Screening crystals of space group F-43m by their formation energy

We have 11 crystals of space group F-43m. We want one with a formation energy of -0.523 eV/atom, give or take 0.070 eV/atom. Each candidate is calculated separately with PBE in CP2K 2026.2. We already know the mean atomic mass of each candidate. They are shown in the table below.

```
candidate    mean atomic mass (u)
MgZnAl4O8                    23.3
MgZnGa4N4F4                  35.8
Cr4InCuS8                    45.9
Al4FeHgSe8                   71.2
MgZnAl4Se8                   59.2
AlCu2Au                      87.8
GaAlP2                       39.7
MgZnAl4S8                    32.4
MgZnAl4Te8                   87.0
SiGe2Pb                      95.1
TiCO4                        20.6
```

Earlier work on crystals of space group F-43m gives us a hint. If the mean atomic mass is higher, the formation energy is mostly higher as well. We follow this hint when choosing.

1. Our first choice is MgZnGa4N4F4. For it we obtain -1.013 eV/atom.
2. The result is below what we want. We turn to Cr4InCuS8, which has a higher mean atomic mass of 45.9 u. Its calculation gives -0.788 eV/atom.
3. A straight line through the last two results puts the target at a mean atomic mass of about 57.8 u. Of the remaining candidates, MgZnAl4Se8 comes nearest (59.2 u), and it gives -0.877 eV/atom.
4. The result for MgZnAl4Se8 moved away from the target. This goes against the rule of thumb. So the mean atomic mass is not all that counts. We continue the search. As the value was too low, I moved to Al4FeHgSe8, whose mean atomic mass of 71.2 u is higher. It gave -0.647 eV/atom.
5. This falls short of the target. Next we look for a higher mean atomic mass. We take MgZnAl4Te8, whose mean atomic mass is 87.0 u. It yields -0.515 eV/atom.

This crystal fits. The search is over.